At which pressure does LaCdCuAu (F-43m) have a change in volume per atom of −6.129 %, to within 0.300 %? We address this with PBEsol calculations in GPAW. Calculations could be carried out at 2, 4, 6 and 8 GPa and at no other settings.

We begin at 4 GPa. The result is −4.196 %. The result is above the target. With only one point, the direction is unknown. A run at 8 GPa gives −7.565 %. The last two runs suggest, on a straight line, a setting of about 6.3 GPa. The closest available choice is 6 GPa, which gives −5.964 %. The result is within the tolerance. No further runs are needed.